We calculate the Fermi velocity of Si3C (R3m) with optB86b-vdW in VASP at several values of the biaxial strain in the (0001) plane until it equals 5.1 ×10⁵ m/s within 0.1 ×10⁵ m/s. Each structure was first relaxed with PBE. Runs can be made at -2.4, -1.2, 0, +1.2 and +2.4 % only.

Start at -2.4 %, which gives 7.7 ×10⁵ m/s. With the extreme setting the value is too high, which leaves settings on one side only. 0 % comes next and gives 6.5 ×10⁵ m/s. The last two runs, joined by a straight line, point to about +2.8 %. At +2.4 %, the closest available, the result is 5.1 ×10⁵ m/s. This matches 5.1 ×10⁵ m/s within the tolerance. The search ends after three runs.